The question for BaO (NiAs type) is which biaxial strain in the (11-20) plane puts its density at 6.345 g/cm³, allowing 0.008 g/cm³ either way. We find out with HSE06 calculations in VASP. Calculations were possible only at -2.4, -1.6, -0.8 and 0 %.

Starting with 0 %, we get 6.239 g/cm³. The value so far is too low. Since stretching a crystal usually lowers its density, the next setting should lie on the side that corrects this, so we try −0.8 %, which gives 6.295 g/cm³. The straight line through the last two points meets the target at roughly −1.51 %. At −1.6 %, the closest available setting, the result is 6.349 g/cm³. With this result inside the tolerance, we can stop the search.

Below is the full list of runs from this part of the work, in chronological order.

| strain (%) | density (g/cm³) |
|---|---|
| 0 | 6.239 |
| −0.8 | 6.295 |
| −1.6 | 6.349 |